To answer at which strain along [001] under uniaxial stress the uniaxial stress of ScTaSi2O8 (I-4m2) reaches 3.57 GPa within 0.80 GPa, runs with PBE in CP2K are carried out. Only the settings -2, -1, +1 and +2 % were available for the runs.

First, -2 % is tried, giving -8.16 GPa.
It is known that more stretching needs more tensile stress. With the present value too low, the next run therefore uses -1 %, which yields -3.95 GPa.
A straight line through the last two runs reaches the target at about +0.8 %. The nearest available setting is +1 %, and it gives 3.63 GPa.
The tolerance is satisfied at this point, which concludes the search.

The table below lists all runs described above, in the order in which they were carried out.

| strain (%) | uniaxial stress (GPa) |
|---|---|
| -2 | -8.16 |
| -1 | -3.95 |
| 1 | 3.63 |